## The strain along [11-20] under uniaxial stress at which AlGa5As2P4 (P3m1) reaches a target transverse strain

For AlGa5As2P4 (P3m1), we search for the strain along [11-20] under uniaxial stress that brings the transverse strain to -0.347 %. A result within 0.030 % counts as a match. The method is PET-OMat-S, and the program is UPET. The runs are limited to -1.6, -0.8, +0.8 and +1.6 %.

At +0.8 %, the first run gives -0.163 %. It is known that a crystal that is stretched in one direction usually shrinks across it. The current value is too high, so the next setting was +1.6 %. This run gave -0.335 %. This result is within the tolerance. The search took two runs in total.